The question here concerns Rb2PtS2 (Immm): for what biaxial strain in the (001) plane is its band gap equal to 1.12 eV, within 0.01 eV? I address it with optB88-vdW, as implemented in VASP. The crystal structures used here had previously been relaxed with PBE. The available data are limited to the settings -3, -1.5, 0, +1.5 and +3 %.

A first calculation at 0 % yields 1.16 eV. This is too high. Since one run does not tell me in which direction to move, I made a second run at +3 %, which gives 1.08 eV.

On a linear estimate from the last two runs, the target lies at about +1.5 %. The next run was therefore at +1.5 %, which is as close as the settings allow, and it gives 1.14 eV. No setting meets the tolerance. The target of 1.12 eV lies between the results for +1.5 % and +3 %, two neighbouring settings, but neither comes close enough. The nearer of the two is +1.5 %, with 1.14 eV, and a straight line between the two results reaches the target at about +2.0 %.

I summarise the runs of this section in the table below, keeping the order in which they were done.

```
strain (%)  band gap (eV)
0                    1.16
3                    1.08
1.5                  1.14
```